# Finding a crystal with a wanted band gap among crystals that contain hydrogen

Among 14 crystals that contain hydrogen, one with a band gap of 3.805 eV, within 0.200 eV, is sought. Candidates are calculated one at a time with PBE in GPAW. Geometries come from a prior relaxation with PBEsol.

The known mean atomic masses of the candidates are listed below.

| candidate | mean atomic mass (u) |
|---|---|
| NbBiH2O6 (R-3) | 39.99 |
| NaAsH4O5 (P2_1/m) | 16.54 |
| Cu2HIO (Pnma) | 54.20 |
| CaPbH4 (Pmn2_1) | 41.88 |
| Ca2AsH (P4/mmm) | 39.02 |
| MgZnH3F (Amm2) | 18.62 |
| CsNaH2O2 (Pm) | 31.65 |
| GaBiTe2H2 (Pmm2) | 89.32 |
| GaHO2 (Pmn2_1) | 25.68 |
| NaH (rock salt) | 12.00 |
| CdH2O2 (Cm) | 29.28 |
| TiWH2O6 (R3) | 32.97 |
| ScGaTe2H2 (Pmm2) | 61.98 |
| KAuH2O2 (Pm) | 45.01 |

Earlier results for crystals that contain hydrogen show that those with a higher mean atomic mass mostly have a smaller band gap, and this guides the choice. The first candidate is TiWH2O6, and its band gap comes out as 1.908 eV. Too low, so the search moves to a lower mean atomic mass. NaH, at 12.00 u, gives 3.943 eV. Its result matches the target of 3.805 eV within the tolerance, and the search stops after two runs.